We search 11 crystals of space group R-3c for a refractive index of 2.10, allowing a deviation of 0.04. The calculations, one candidate at a time, use PBEsol in the unnamed code. Before starting, we gather the band gap of each candidate from earlier calculations in the following table.

| candidate | band gap (eV) |
|---|---|
| ScF3 | 6.3 |
| Ga2C3N6 | 1.8 |
| TeO3 | 1.4 |
| In2C3N6 | 2.2 |
| MgCO3 | 5.0 |
| TaHO3 | 2.4 |
| TaAgO3 | 1.8 |
| LaGaO3 | 3.7 |
| Al2O3 | 6.0 |
| Ga2O3 | 2.7 |
| ZnCO3 | 3.7 |

Since earlier results for crystals of space group R-3c show that those with a larger band gap mostly have a lower refractive index, we let the band gap guide our choice.

The first candidate is Al2O3, and the calculation gives 1.81.

Because the value is below the target, we look for a smaller band gap and take MgCO3 (5.0 eV). Its result is 1.68.

Contrary to the rule of thumb, MgCO3 takes us further from the target. Clearly the band gap does not decide everything, and the search goes on. Since we are below the target, the next candidate should have a smaller band gap. We choose Ga2O3, whose band gap is 2.7 eV, and get 2.11.

With this result the search is over, because this crystal is the one being sought.